This search goes through 11 crystals that contain selenium, one at a time, until one shows a minimum direct gap of 0.6 eV within 0.1 eV. Method: PBEsol in SIESTA.

Earlier calculations give the formation energy of every candidate:

```
candidate            formation energy (eV/atom)
AlAuSe2 (I-42d)                           -0.39
AgBiSe2 (P3m1)                            -0.05
Mg4TeSe3 (P-43m)                          -1.12
Mg4TeSeS2 (P-4m2)                         -1.20
Na2CdSnSe4 (I-42m)                        -0.75
YAgSe2 (P2_12_12_1)                       -1.23
CdAg2SiSe4 (I-4)                          -0.30
NbAu3Te3Se (R3m)                          -0.10
Mg4Zn4Se3S5 (R3m)                         -0.99
Mg2TeSe (P-6m2)                           -1.05
Zn4TeSe3 (Cm)                             -0.48
```

The choice follows earlier results for crystals that contain selenium: those with a higher formation energy mostly have a smaller minimum direct gap. A first calculation for AlAuSe2 gives 0.2 eV. To raise the result, the next crystal has a lower formation energy: Na2CdSnSe4, at -0.75 eV/atom. Its calculation gives 1.5 eV. A linear estimate from the last two results points to a formation energy near -0.50 eV/atom. The closest remaining candidate is Zn4TeSe3, at -0.48 eV/atom, which gives 1.1 eV. Target 0.6 eV not reached. The rule behind the search and the results to date point to a formation energy between -0.48 eV/atom and -0.39 eV/atom. No untried candidate lies there. The closest result came from AlAuSe2, with 0.2 eV.